Task: search 9 crystals of space group I4/mmm that contain chlorine for a formation energy of −1.34 eV/atom within 0.03 eV/atom, running PBE in Quantum ESPRESSO 7.5 for one candidate at a time.

Below, mean nearest-neighbour distance for each candidate, taken from earlier calculations.

```
candidate    mean nearest-neighbour distance (Å)
Li5Br4Cl                                    2.64
Na5Br4Cl                                    2.94
K3Fe2Cl7                                    2.66
Cs2HgPdCl6                                  2.65
Li4AgCl5                                    2.54
K3Co2Cl7                                    2.64
Cs3RbBr2Cl2                                 3.53
K5Br4Cl                                     3.27
CsRb3Br2Cl2                                 3.45
```

For crystals of space group I4/mmm that contain chlorine, earlier results show that those with a larger mean nearest-neighbour distance mostly have a lower formation energy, so the choice follows mean nearest-neighbour distance.

1. Calculating Cs3RbBr2Cl2 first yields a formation energy of −1.93 eV/atom.
2. Since the value is too low, K3Fe2Cl7 follows, its mean nearest-neighbour distance being smaller at 2.66 Å. It yields −1.35 eV/atom.

The search ends here: this crystal is the one sought, after two runs.